The aim is to find the share of Pt replaced by Pd for which TiPtGe (half-Heusler) has a volume per atom of 17.795 Å³, to within 0.010 Å³. Calculations with rev-vdW-DF2, carried out in CP2K, serve this purpose. For this purpose, computations are limited to the values 0, 25, 50, 75 and 100 %.

A first calculation is carried out at 50 % and returns 17.728 Å³.

The result lies below the target. Since one run alone does not show which way to go, a further calculation follows at 25 %. It yields 17.794 Å³.

The target is thereby reached within the tolerance, and the search closes after two runs.